## Setting the volume per atom of Al2Ga2AsN3 (Cm) through the choice of strain along [001] under uniaxial stress

Task: find the strain along [001] under uniaxial stress at which Al2Ga2AsN3 (Cm) has a volume per atom of 13.714 Å³ ± 0.010 Å³, using PBE in the unnamed plane-wave code. No setting other than -1.5, -0.75, 0, +0.75 and +1.5 % can be run.

At 0 %, the first result is 13.814 Å³. The current result is too high. Because stretching a crystal usually gives it more volume, the step goes to -1.5 %. It gives 13.713 Å³. That meets the target 13.714 Å³ within the tolerance. Search complete after two runs.